This search fixes the share of Co replaced by Ni for which MnAlCo2 (Heusler) reaches a density of states near the Fermi level of 0.58 states/eV per atom, give or take 0.01 states/eV per atom. Calculations: r2SCAN, GPAW 26.7.0. The structures come from an earlier relaxation with PBEsol, a different method from the one used here. We can run the calculations only at 0, 6.25, 12.5 and 25 %.

At 0 % the calculation returns 0.70 states/eV per atom. The first run sits at an end of the available settings and comes out too high. That leaves settings on one side only. Next is 12.5 %, which gives 0.50 states/eV per atom.

A straight line through the last two runs reaches the target at about 7.5 %. The nearest available setting is 6.25 %, and it gives 0.58 states/eV per atom. That lies close enough to 0.58 states/eV per atom, and the search ends after three runs.